The question is which of 9 crystals of three elements has a minimum direct gap of 0.6 eV, within 0.1 eV. To answer it, the minimum direct gap is calculated with r2SCAN+D4 in the unnamed code, one candidate after the other.

For every candidate, the mean atomic mass is known in advance and given below.

| candidate | structure | mean atomic mass (u) |
|---|---|---|
| Cd4SeS3 | P-43m | 78.10 |
| CaMg2N2 | P-3m1 | 23.34 |
| Zn4SeS3 | P-43m | 54.58 |
| Ga2SeS | P-6m2 | 62.62 |
| GaInS2 | P6_3mc | 62.17 |
| K2BaSi4 | Ima2 | 46.84 |
| In2AsP | R3m | 83.88 |
| In5As2P3 | R3m | 81.69 |
| Al2In3N5 | I-4m2 | 46.85 |

The choice here is guided by earlier results for crystals of three elements: a higher mean atomic mass mostly comes with a smaller minimum direct gap. We start with K2BaSi4, which gives 1.5 eV. The result lies above the target. The next candidate therefore has a higher mean atomic mass: GaInS2, at 62.17 u, which gives 1.5 eV. Too high. A higher mean atomic mass should help, so In2AsP (83.88 u) comes next and yields 0.5 eV. This crystal is the one that was looked for, and the search ends here.